**Picking a candidate from crystals of space group Fmm2 by mean nearest-neighbour distance**

This memo tracks a search through 14 crystals of space group Fmm2 for a mean nearest-neighbour distance of 2.10 Å, within 0.04 Å. Each candidate is run separately with r2SCAN in VASP.

The mean atomic mass of each candidate is already known and is listed below.

```
candidate     mean atomic mass (u)
GaAgHg2Se2S2                100.10
ZnIn2Te2Se2                 101.17
NbWMo                       124.23
Cs2PtI3F3                    99.84
Ga2In2Te3Se                 103.86
Ti2AlNiCu12                  59.00
Au12Pb3Sb                   194.19
Si3C                         24.07
Si3SnO8                      27.58
Cs2PtBr3F3                   84.18
Mg2Ge2SeC2S                  41.12
CdAg2SnSe2S2                 83.62
W3Si5Ge                      84.95
Cs2PtCl3F3                   69.36
```

The choice is guided by earlier results for crystals of space group Fmm2, where a higher mean atomic mass usually came with a larger mean nearest-neighbour distance.

Our first run is on Ti2AlNiCu12, which gives 2.51 Å. Too high. Next is Si3C, whose mean atomic mass is lower at 24.07 u, and it gives 1.94 Å. A straight line through the last two results puts the target at a mean atomic mass of about 33.87 u. Of the crystals left, Si3SnO8 comes nearest, at 27.58 u, and it gives 1.63 Å. Against the rule of thumb, Si3SnO8 ends up further from the target. Mean atomic mass is only part of the picture, so the search goes on. Since the value is too low, we try Mg2Ge2SeC2S, which has a higher mean atomic mass of 41.12 u. Result: 2.12 Å. So this is the one, and the search ends here.